The search covers 13 films that contain nitrogen, with a target ionisation energy of 5.17 eV and a tolerance of 0.10 eV. Calculations are made with PBE in CP2K, one candidate at a time. Relaxation of the crystal structures had been carried out with PBEsol in advance.

Earlier calculations give the following values of band gap for the candidates.

| candidate | crystal structure | film | band gap (eV) |
|---|---|---|---|
| ScInPN(11-20) | R3m | 5.6 Å | 1.0 |
| YScAl2N4(11-20) | R-3m | 7.8 Å | 0.8 |
| ScAlN2(10-10) | R-3m | 3.5 Å | 1.7 |
| AlBN2(100) | Pmn2_1 | 9.9 Å | 3.0 |
| YSc4N5(100) | C2/m | 18.6 Å | 0.3 |
| Y2ScGaN4(11-20) | R3m | 8.2 Å | 0.7 |
| GaInN2(010) | Pmc2_1 | 11.7 Å | 0.6 |
| LiMgN(001) | Pnma | 12.5 Å | 0.5 |
| YSc2N3(110) | I4/mmm | 4.6 Å | 0.4 |
| Sc5InN6(100) | C2/m | 9.5 Å | 0.6 |
| Sc5Al5In10Sb4N16(010) | – | 8 Å, Sb at the surface | 0.9 |
| Sc2AlGaN4(110) | P4/mmm | 6.5 Å | 0.3 |
| GaN(10-10) | wurtzite | 13.8 Å | 1.7 |

For films that contain nitrogen, earlier calculations indicate that the ionisation energy is mostly higher where the band gap is larger. Candidates are selected with this in mind. The first candidate is ScAlN2(10-10), with an ionisation energy of 4.37 eV. Too low. A larger band gap is chosen next, that of AlBN2(100) (3.0 eV), which yields 5.21 eV. This crystal is therefore the one that was sought, and the search ends.